Determination of the share of Y replaced by Ga at which Y2Sc3N5 (C2/m) attains a target density

It was to be determined at which share of Y replaced by Ga the density of Y2Sc3N5 (C2/m) comes to 5.155 g/cm³ within 0.020 g/cm³. Calculations were performed with UPET at the PET-MAD-S 1.6 level. Only the settings 0, 25, 50, 75 and 100 % can be used for the runs.

Initially, 50 % was used, and 5.110 g/cm³ was obtained. With the value below the target and only one run available, a second point was required. At 25 %, 5.048 g/cm³ was obtained. According to a straight line through the last two runs, the target lies at about 68 %. The closest setting available, 75 %, gave 5.233 g/cm³. The search is ended without a suitable setting. For the neighbouring settings 50 % and 75 %, results on either side of 5.155 g/cm³ were obtained, and neither lies within the tolerance. The nearest result, 5.110 g/cm³, was given by 50 %. Linear interpolation between the two places the target at about 59 %.